### Finding the biaxial strain in the (010) plane that gives In5Ag4Au3 (Cm) the wanted density

For In5Ag4Au3 (Cm) I looked for the biaxial strain in the (010) plane that gives a density of 10.630 g/cm³, accepting a deviation of up to 0.010 g/cm³. The calculations were done with SevenNet-0 in SevenNet. I can run the calculation at -2.25, -1.5, -0.75 and 0 % and at no other setting.

At 0 % the result is 10.494 g/cm³. Status: the value is too low. From physics, stretching a crystal usually lowers its density. I therefore ran −0.75 % next, which returned 10.556 g/cm³. The straight line through the last two results meets the target at about −1.65 %. At −1.5 %, the closest setting, the result is 10.612 g/cm³. Closer, but still short of the target. Going further, to −2.25 %, gives 10.662 g/cm³. The search ends without a match. Between the neighbouring settings −2.25 % and −1.5 % the result crosses 10.630 g/cm³, but neither run is within tolerance. I record −1.5 % as the closest, with 10.612 g/cm³, and estimate by straight-line interpolation that 10.630 g/cm³ would be reached at about −1.77 %.